Picking one of the crystals of space group C2/m by its mean nearest-neighbour distance

In this example we search among 12 crystals of space group C2/m. The goal is a mean nearest-neighbour distance of 2.204 Å, within 0.040 Å. We run PET-MAD-S 1.6 calculations in UPET, one candidate after another. The table below lists the mean atomic mass of every candidate. These values are already known.

| candidate | mean atomic mass (u) |
|---|---|
| Y2Si2O7 | 31 |
| MgSiO3 | 20 |
| LiAg3Br4 | 81 |
| Sc8TeSe7 | 65 |
| Sc7InN8 | 34 |
| W5Se8 | 119 |
| Ge6Te3Se2S | 84 |
| TaNb2N3 | 68 |
| WMo3N4 | 66 |
| Nb2W3 | 147 |
| Pb4TeSe2S | 143 |
| TaMoC2 | 75 |

Earlier results for crystals of space group C2/m show a trend. Those with a higher mean atomic mass mostly have a larger mean nearest-neighbour distance. We use this to guide our choice. First we calculate Pb4TeSe2S. The result is 3.073 Å. The result is above what we want. We turn to Sc8TeSe7, which has a lower mean atomic mass of 65 u. Its calculation gives 2.718 Å. The target is lower than this. We move to a crystal with a lower mean atomic mass. That is MgSiO3, at 20 u. The result is 1.696 Å. A straight line through the last two results puts the target at a mean atomic mass of about 42 u. Of the remaining candidates, Sc7InN8 comes nearest (34 u), and it gives 2.233 Å. This crystal fits. The search is over.